Among 12 crystals that contain nitrogen, one with a density of states at the Fermi level of 0.439 states/eV per atom (tolerance 0.009 states/eV per atom) is sought. Candidates are calculated one after the other with r2SCAN in VASP 6.6.1. Before these calculations, all structures were relaxed with PBEsol.

Each candidate's mean atomic mass, which is known beforehand, is given below.

```
candidate  structure  mean atomic mass (u)
WMo3N4         P-6m2                 65.96
TiMo3N4        P-6m2                 48.97
ZrNbCN        P4/mmm                 52.54
Ti2AlN      P6_3/mmc                 34.18
AlW2N       P6_3/mmc                102.17
Zr2AlN      P6_3/mmc                 55.86
NiSiN2          P3m1                 28.70
Mn4N           Pm-3m                 46.75
TaWCN             Cm                 97.70
NbMo3N4        P-6m2                 54.60
HfTiN         Pmn2_1                 80.12
HfMoN         Pmn2_1                 96.15
```

Among crystals that contain nitrogen, a higher mean atomic mass has mostly gone together with a lower density of states at the Fermi level in earlier results. The search uses this as a guide. Starting with ZrNbCN, we obtain a density of states at the Fermi level of 0.340 states/eV per atom. To bring the value up, we go to a lower mean atomic mass. The candidate Ti2AlN, at 34.18 u, gives 0.457 states/eV per atom. The result lies above the target. We therefore move to a higher mean atomic mass and calculate Mn4N (46.75 u), which yields 0.804 states/eV per atom. The step to Mn4N increased the distance to the target. Clearly the mean atomic mass does not account for everything, so we continue. To bring the value down, we go to a higher mean atomic mass. The candidate TiMo3N4, at 48.97 u, gives 0.440 states/eV per atom. TiMo3N4 meets the target with 0.440 states/eV per atom.